The goal is to find which of 9 films that contain selenium has an ionisation energy of 6.5 eV, within 0.1 eV. The ionisation energy is calculated with HSE06 in the unnamed plane-wave code, one candidate at a time. Before these calculations, all structures were relaxed with PBE.

We begin with known values. The following table gives the band gap of each candidate from earlier calculations.

| candidate | crystal structure | film | band gap (eV) |
|---|---|---|---|
| Zn2TeSe(11-20) | – | 8 Å, Te at the surface | 3.10 |
| MgZn3Se2S2(11-20) | P3m1 | 10.0 Å | 3.21 |
| ZnSe(11-20) | – | 8 Å, Se at the surface | 3.10 |
| Cd5Te4Se(11-20) | R3m | 9.2 Å | 2.09 |
| Zn2SeS(11-20) | – | 8 Å, S at the surface | 3.22 |
| MgSe(110) | rock salt | 11.7 Å | 2.05 |
| CoAuSe2C2(010) | Pc | 5.6 Å | 0.95 |
| Cd2Hg2SeS3(11-20) | P3m1 | 10.7 Å | 2.08 |
| Pb6Te2SeS3(100) | C2/m | 19.8 Å | 0.97 |

We use a trend to guide the search. For films that contain selenium, earlier results link a larger band gap to a higher ionisation energy in most cases.

The first candidate is Zn2TeSe(11-20). Its ionisation energy comes out as 6.2 eV.

This is too low. The next choice is Zn2SeS(11-20), which has a larger band gap of 3.22 eV. Its result is 6.7 eV.

The last result is above the target. So I looked for a smaller band gap. MgZn3Se2S2(11-20) has a band gap of 3.21 eV and gives 6.5 eV.

This crystal meets the target. No further candidates need to be checked.